Which of 13 crystals that contain gadolinium has a band gap of 4.757 eV, within 0.200 eV? The band gap is calculated with r2SCAN in the unnamed code for one candidate at a time. Formation energy from earlier calculations, by candidate:

```
candidate	structure	formation energy (eV/atom)
Gd3YCu2O8	Amm2	-2.90
GdY3Cu2O8	Amm2	-2.94
Gd3GaO6	Cm	-3.14
Gd4BiSbO4	P4/mmm	-2.87
GdY3Ga4O12	Pm	-2.99
GdGaO3	C2/m	-2.74
GdY3Sc4O12	Pm	-3.85
Gd4BiSbN4	P4/mmm	-0.94
Gd4BiSbC4	P4/mmm	0.21
GdGa3O6	R3	-2.42
Gd3YSc4O12	Pm	-3.82
Gd4BiSbO4	Pmmn	-2.87
GdScO3	Pnma	-3.81
```

For crystals that contain gadolinium, earlier results indicate that band gaps mostly fall as formation energies rise. Candidates are chosen accordingly. The search begins with Gd3GaO6, which gives 2.972 eV. The value is too low. GdY3Sc4O12, with a lower formation energy of -3.85 eV/atom, comes next and gives 4.733 eV. With a target of 4.757 eV, this crystal meets the criterion, and no further crystals are needed.